This section looks for the strain along [110] under uniaxial stress at which the minimum direct gap of Hg2ICl (I4mm) comes to 3.45 eV (to within 0.01 eV). The calculations use GLLB-SC in GPAW 26.7.0. All structures had first been relaxed with r2SCAN+D3(BJ), and the calculations were then done on them. Calculations can be run only at the following settings: 0, +1, +2 and +3 %.

The first run, at 0 %, gives 3.38 eV.
With the first run already at an end of the range and its value too low, there was just one direction left to go. Moving that way to +2 % gave 3.45 eV.
The value lies inside the tolerance, so the search finishes with two runs.